Find, with PBEsol in VASP 6.6.1, the biaxial strain in the (001) plane that gives ZrO2 (P4_2/nmc) a volume per atom of 11.210 Å³ within 0.040 Å³. Only the settings -2.4, -1.2, 0, +1.2 and +2.4 % are available for runs.

The run at 0 % comes out at 11.099 Å³. So far the value is too low, and stretching a crystal usually gives it more volume. This points to +2.4 %, giving 11.535 Å³. Between 0 % and +2.4 % the target is crossed. At +1.2 %: 11.313 Å³. The target 11.210 Å³ lies between the results for 0 % and +1.2 %, but neither is within the tolerance. Closest is +1.2 %, with 11.313 Å³. A straight line between the two reaches the target at about +0.6 %.

The runs are listed below in the order in which they were made.

| strain (%) | volume per atom (Å³) |
|---|---|
| 0 | 11.099 |
| 2.4 | 11.535 |
| 1.2 | 11.313 |